Selection of a crystal by minimum direct gap from crystals that contain boron

Which of 13 crystals that contain boron has a minimum direct gap of 2.400 eV, within 0.090 eV? We calculated the minimum direct gap with LDA in GPAW 26.7.0, one candidate at a time. Prior to these calculations, the geometries were relaxed with r2SCAN. The mean atomic mass of each candidate is already known and is listed below.

| candidate | structure | mean atomic mass (u) |
|---|---|---|
| Ga7BP8 | Pm | 47 |
| AlB2PN2 | I-4m2 | 18 |
| YScB4N6 | Cm | 22 |
| BPS4 | I-4 | 28 |
| Ga2BAs2P | Imm2 | 55 |
| AlBN2 | P3m1 | 16 |
| Zn2AgBO4 | I-42m | 39 |
| InCu2BS4 | I-4 | 48 |
| B6AsN5 | Cm | 17 |
| GaIn4BN6 | P3 | 52 |
| BP | R-3m | 21 |
| Al2BP3 | I-4m2 | 26 |
| Ga7BAs8 | Pm | 69 |

Earlier results for crystals that contain boron show that those with a higher mean atomic mass mostly have a smaller minimum direct gap. This trend was used to guide the choice among the candidates.

For Ga7BAs8, the first candidate, the calculation yields 0.333 eV.

To raise the result, we selected a crystal with a lower mean atomic mass: Zn2AgBO4, at 39 u. Its calculation yields 1.309 eV.

As the result falls short of the target, we turned to a crystal with a lower mean atomic mass, namely Al2BP3 (26 u), which yields 0.962 eV.

The result for Al2BP3 runs counter to the rule of thumb, and the mean atomic mass therefore cannot be the only consideration. Since the result is too low, AlBN2, whose mean atomic mass is lower at 16 u, was calculated next, giving 5.236 eV.

A straight line through the two most recent results meets the target at a mean atomic mass near 23 u. The nearest remaining candidate, YScB4N6 with 22 u, gives 2.150 eV.

Fitting a straight line to the last two points, the target corresponds to a mean atomic mass near 22 u. BP, at 21 u, is the nearest candidate left and yields 2.373 eV.

The result lies within the tolerance, and this crystal is therefore the one sought.